It was to be found at which biaxial strain in the (010) plane the mean nearest-neighbour distance of TaNbIn2O8 (P2) comes to 1.967 Å, within 0.001 Å. For this, calculations were run with PBEsol in the unnamed plane-wave code. No runs can be made at settings other than -1.5, -0.75, 0, +0.75 and +1.5 %.

First, a run at 0 % was made, giving 1.959 Å. Because the result so far was too low and stretching a crystal usually moves its atoms apart, +0.75 % was chosen next. It gave 1.963 Å. By a linear estimate through the last two runs, about +1.50 % would be needed. At +1.5 %, the nearest setting available, 1.967 Å was obtained. This lies within the tolerance, and the search was stopped after three runs.

All runs described above are listed below in the order in which they were made.

```
strain (%)  mean nearest-neighbour distance (Å)
0                                         1.959
0.75                                      1.963
1.5                                       1.967
```